**AgPbBrO (P4/nmm): finding the right pressure for a target mean nearest-neighbour distance**

Looking for the pressure that puts the mean nearest-neighbour distance of AgPbBrO (P4/nmm) at 2.591 Å to within 0.003 Å, using rVV10 calculations in the unnamed plane-wave code. The available settings are limited to 0, 1, 2, 3 and 4 GPa, and the answer must be sought among these.

First run at 0 GPa: 2.610 Å.

2 GPa is the next setting to try, since the current value is too high and pressure usually brings the atoms closer together. It comes out at 2.577 Å.

From a straight line through the two latest results, the target should be near 1.2 GPa. At 1 GPa, the closest option, the result is 2.592 Å.

That is within the tolerance, so the search stops here after three runs.

For the record, every run described so far is listed below in the order it was done.

| pressure (GPa) | mean nearest-neighbour distance (Å) |
|---|---|
| 0 | 2.610 |
| 2 | 2.577 |
| 1 | 2.592 |